In this exercise, the pressure is varied until the effective hole mass of CO2 (Cmce) lies within 0.020 mₑ of 2.378 mₑ. The effective hole mass is calculated with HSE06 in VASP 6.6.1. Before these calculations, the structures had been relaxed with another method, r2SCAN+rVV10. Keep in mind that calculations are possible at 0, 0.5, 1 and 2 GPa only.

Starting at 0 GPa, the result is 2.557 mₑ. Since the starting setting was an extreme one and its result came out too high, the search can only move in one direction. Trying 0.5 GPa gives 2.435 mₑ. Right direction, but not far enough yet. A run at 1 GPa gives 2.338 mₑ. No setting meets the tolerance. The target of 2.378 mₑ lies between the results for 0.5 GPa and 1 GPa, two neighbouring settings, but neither is close enough. The closer one is 1 GPa, with 2.338 mₑ. A straight line between the two results reaches 2.378 mₑ at about 0.79 GPa.

In the table that follows, the runs described above are given in the same order as they were run.

```
pressure (GPa),hole mass (mₑ)
0,2.557
0.5,2.435
1,2.338
```